## Adjusting biaxial strain in the (001) plane to obtain a given density for Sr2RuS2O2 (Imm2)

At which biaxial strain in the (001) plane does the density of Sr2RuS2O2 (Imm2) come to 4.76 g/cm³, within 0.01 g/cm³? I settle this with r2SCAN calculations in VASP 6.6.1. I can run the calculations only at the following settings: -1, 0, +1 and +2 %.

The first run, at 0 %, gives 4.83 g/cm³. The last run left the value too high. Given that stretching a crystal usually lowers its density, the next setting should be +2 %. With it I get 4.70 g/cm³. Drawing a straight line through the last two runs puts the target at roughly +1.1 %. I take +1 %, the nearest available, and get 4.76 g/cm³. This is within the tolerance, so I stop here.